In this example we had 15 crystals that contain cadmium and wanted to find one with a maximum zone-centre phonon frequency without LO shift of 154 cm⁻¹, within 20 cm⁻¹. We calculated the maximum zone-centre phonon frequency without LO shift with MACE-MPA-0 in MACE, one candidate at a time. The table below lists the mean atomic mass of each candidate, which was already known before the search.

| candidate | structure | mean atomic mass (u) |
|---|---|---|
| CdAgAuSiS4 | I-4 | 71.7 |
| CaCd2PbO4 | P4/mmm | 67.0 |
| Cd2Bi | P6_3/mmc | 144.6 |
| SrCdRuO4 | I4mm | 52.2 |
| Cd2SbI | R-3m | 118.4 |
| MgMnCd2S4 | Pm | 54.0 |
| MgCdSe2 | P3m1 | 73.7 |
| ZnCdCu2O4 | P4/mmm | 46.1 |
| Li4CdAu2Sn | R3m | 81.6 |
| Zn4CdAu2Ir | R-3m | 120.0 |
| CdPb2Se2S | Immm | 119.5 |
| Cd4HgS5 | R3m | 81.1 |
| CdCu2SnO4 | C2/m | 52.8 |
| ZrTiCd2O6 | P4/mmm | 46.0 |
| CdPdO2 | Pmna | 62.7 |

Among crystals that contain cadmium, a higher mean atomic mass had mostly gone together with a lower maximum zone-centre phonon frequency without LO shift in earlier results. This pattern helped us decide which candidate to try. The search started with CdPdO2. The calculation gave 540 cm⁻¹. This was too high, so next we chose a crystal with a higher mean atomic mass: Zn4CdAu2Ir, whose mean atomic mass is 120.0 u. It gave 163 cm⁻¹. That was close enough, and we had found the crystal we were after.